Using r2SCAN+rVV10 in VASP 6.6.1, I searched for the strain along [11-20] under uniaxial stress that brings the volume per atom of Ti (hcp) to 17.23 Å³, within 0.01 Å³. The settings are limited to -1, -0.5, 0, +0.5 and +1 %, so any run has to use one of them.

At 0 %, the first run gave 17.16 Å³. The current value is too low. Stretching a crystal usually gives it more volume, so I chose +1 % as the next setting. It gave 17.23 Å³. Since this lies within the tolerance, no further runs were needed. The search took two runs in total.